# Searching crystals that contain mercury for a crystal with the band gap I need

Here 10 crystals that contain mercury are screened for a band gap of 1.1 eV, with a tolerance of 0.1 eV, by calculating one candidate after the other with r2SCAN in VASP. Before these calculations, all structures had been relaxed with PBEsol.

Each candidate comes with a known mean atomic mass, listed here.

| candidate | structure | mean atomic mass (u) |
|---|---|---|
| HgPb2SeS2 | P3m1 | 126.35 |
| Zn3Hg2Se3S2 | R3m | 89.84 |
| HgSn4S5 | I4/mmm | 83.57 |
| Hg5TeSe4 | I-4m2 | 144.64 |
| Zn3Hg2SeS4 | R3m | 80.45 |
| Mg8Hg4TeSe4S7 | P3m1 | 69.36 |
| CdHg2S3 | Cm | 101.63 |
| Mg2HgSe2S | I-4m2 | 73.20 |
| MgHg3Se2S2 | Amm2 | 106.02 |
| ZnHg3 | I4/mmm | 166.79 |

Among crystals that contain mercury, earlier results indicate that a higher mean atomic mass usually goes with a smaller band gap. That trend is used to guide the search.

ZnHg3 was calculated first and gives a band gap of 0.0 eV.

The value falls short, so the next choice is CdHg2S3, whose mean atomic mass of 101.63 u is lower. Its result is 0.3 eV.

That is too low, so the next candidate should have a mean atomic mass that is lower: Mg8Hg4TeSe4S7, with 69.36 u. It gives 1.1 eV.

Since this meets the target value 1.1 eV, the search is finished.